Goal: among 9 crystals that contain tungsten, find one whose mean nearest-neighbour distance is 2.726 Å within 0.010 Å. Calculations use PBEsol in GPAW 26.7.0, one crystal at a time.

The mean atomic mass of each candidate is already known:

```
candidate  structure  mean atomic mass (u)
CoRu2W        P4/mmm                 111.2
TiTaW2Mo4     P4/mmm                 122.5
TaW7            C2/m                 183.5
TaCu6W         P-6m2                  93.3
WS2         P4_2/mnm                  82.7
K2WOF4          Cmcm                  44.3
Hf2W2PbS6     P4/mmm                 102.2
Ba2CaWS6        I4/m                  69.1
Ba2NiWS6       Fm-3m                  71.0
```

For crystals that contain tungsten, those with a higher mean atomic mass mostly have a larger mean nearest-neighbour distance. We use this to choose the next candidate. For Hf2W2PbS6, the first candidate, the mean nearest-neighbour distance is 2.512 Å. That falls short. A higher mean atomic mass should help, so we take TiTaW2Mo4 with 122.5 u. It yields 2.724 Å. This is the crystal we wanted. We stop here.